We want to find, among 14 crystals of space group P4/mmm, one whose Young's modulus is 103 GPa to within 7 GPa. Each candidate is calculated in turn with SevenNet-0 in SevenNet.

For each candidate the mean nearest-neighbour distance is already known from earlier calculations. These values are collected below.

\begin{tabular}{lr}
\hline
candidate & mean nearest-neighbour distance (Å) \\
\hline
LaTiSO2 & 2.2486 \\
La6ZnInC2 & 2.8175 \\
Al2CuPtRu2 & 2.5905 \\
NbMoSi4 & 2.6511 \\
TiPbTeO2 & 2.3580 \\
BeNiPt2 & 2.5627 \\
AlCo2Mo & 2.5231 \\
Ba2CoNiO5 & 2.0773 \\
LiAgF2 & 2.3218 \\
La2NiSiO6 & 1.9979 \\
NaCaO2 & 2.3887 \\
HfTiPb2O6 & 2.1666 \\
MgZrAl2O6 & 1.9726 \\
Sr2HfRuO6 & 2.1811 \\
\hline
\end{tabular}

Earlier results help here. Among crystals of space group P4/mmm, those whose mean nearest-neighbour distance is larger mostly have a Young's modulus that is lower, and this guides the choice.

The first candidate is TiPbTeO2, and its Young's modulus comes out as 80 GPa.

The value lies below the target, so the next candidate should have a smaller mean nearest-neighbour distance. We choose LiAgF2 (2.3218 Å) and obtain 29 GPa.

Contrary to the rule of thumb, LiAgF2 takes us further from the target. The mean nearest-neighbour distance alone does not decide the outcome. Being below the target, this points to a smaller mean nearest-neighbour distance, so we try Ba2CoNiO5 at 2.0773 Å. It yields 101 GPa.

This is the crystal that was sought, so the search ends here.